## Determination of the strain along a shortest lattice vector under uniaxial stress at which WMoS4 (single layer) attains a prescribed minimum direct gap

The following question is considered: at which strain along a shortest lattice vector under uniaxial stress is a minimum direct gap of 2.19 eV obtained for WMoS4 (single layer), within 0.01 eV? It is answered by calculations with HSE06 in VASP. The geometries had been obtained in advance by relaxation with PBE. The settings open to calculation are restricted to -1.5, -0.75, 0, +0.75 and +1.5 %.

At 0 %, the first run yields 2.23 eV.

This value is too high. Since a single run does not show in which direction to proceed, a second run is made at +0.75 %. It gives 2.19 eV.

With this result the target of 2.19 eV is reached within the tolerance, and the search is ended.